Let's find the pressure at which the entropy at 298 K of ZnCu (CsCl type) hits 35.5 J/(K·mol of atoms), within 0.2 J/(K·mol of atoms). We use VASP with PBEsol for each run. The list of possible settings is short: 0, 2.5, 5 and 10 GPa. Nothing outside that list can be run.

First we try 5 GPa. The result is 34.6 J/(K·mol of atoms). The value is below the target, and one point doesn't show us the direction. A second run at 2.5 GPa gives 35.5 J/(K·mol of atoms). That is within the tolerance of the target, so the search ends here.